At which biaxial strain in the (001) plane does the mean nearest-neighbour distance of Si7Sn (Amm2) come to 2.3673 Å, within 0.0020 Å? Calculations with r2SCAN in VASP 6.6.1 answer the question. The data set contains runs at -2, -1, 0, +1 and +2 % only.

Starting at −1 %, the calculation gives 2.3718 Å.

So far the result is too high. Because stretching a crystal usually moves its atoms apart, the next run uses −2 % and obtains 2.3626 Å. No setting meets the target. The results at −2 % and −1 %, two neighbouring settings, bracket 2.3673 Å, but neither lies within the tolerance. The closest is −1 %, with 2.3718 Å, and a straight line between the two results reaches the target at about −1.5 %.